## Finding the strain along [001] under uniaxial stress that gives TaNbC2 (Cm) a target volume per atom

The question here is at which strain along [001] under uniaxial stress the volume per atom of TaNbC2 (Cm) reaches 10.921 Å³, within 0.005 Å³, and we answer it with PBEsol calculations in the unnamed code. Because runs can only be done at -1, -0.5, 0, +0.5 and +1 %, the question has to be settled at one of these settings.

Starting from 0 %, the result is 10.979 Å³. Our current value is too high. Physics points the way here: stretching a crystal usually gives it more volume. Following that, we moved to -0.5 % and obtained 10.951 Å³. A linear estimate based on the last two runs suggests about -1.04 %, so the next run is at -1 %, which comes out at 10.924 Å³. This lies within the tolerance of the target, so the search ends here, after three runs.